The task is to find, among 12 crystals that contain aluminium, one whose effective hole mass is 0.60 mₑ within 0.05 mₑ. Candidates are calculated one by one with r2SCAN+D4, using the unnamed code.

Earlier calculations give the minimum direct gap of each candidate, as listed in the following table.

```
candidate,structure,minimum direct gap (eV)
AlGa4InP6,R3,1.7
Al2AsP,R3m,2.6
Al4GaAsP4,R3m,2.3
AlAgSiS4,I-4,3.5
Al2Se2S,Imm2,2.7
Al2Ga3SbAs4,R3m,0.5
AlCl3,C2/m,5.9
Al4Se3S,P3m1,2.7
AlAuS2,P6_3/mmc,2.2
MgAlGaSe4,I-4,3.0
Al2GaSbAs2,P3m1,0.4
Al2In3P5,I-4m2,1.7
```

In the search that follows, one guide is the trend seen earlier for crystals that contain aluminium: where the minimum direct gap is larger, the effective hole mass is mostly larger as well.

We begin with Al2In3P5, which gives 0.28 mₑ.

Since the value falls short of the target, the search moves to Al2Se2S, whose minimum direct gap of 2.7 eV is larger. Its result is 1.23 mₑ.

A straight line through the last two results puts the target at a minimum direct gap of about 2.0 eV. Of the crystals left, AlAuS2 comes nearest, at 2.2 eV, and gives 0.63 mₑ.

This crystal is the one sought, and the search ends after three runs.